**Share of Be replaced by Mn as a means of setting the net spin moment per atom of BeSe (zinc blende)**

At which share of Be replaced by Mn does the net spin moment per atom of BeSe (zinc blende) reach 2.494 μB, within 0.090 μB? This was determined by PBEsol calculations in VASP 6.6.1. Calculations are available only at 25, 50, 75 and 100 %.

The first run, at 75 %, gives 1.873 μB.

This is below the target. Since a single run does not show which direction to take, a second run is made at 100 %, giving 2.436 μB.

This value meets the target within the tolerance, and the search is therefore complete.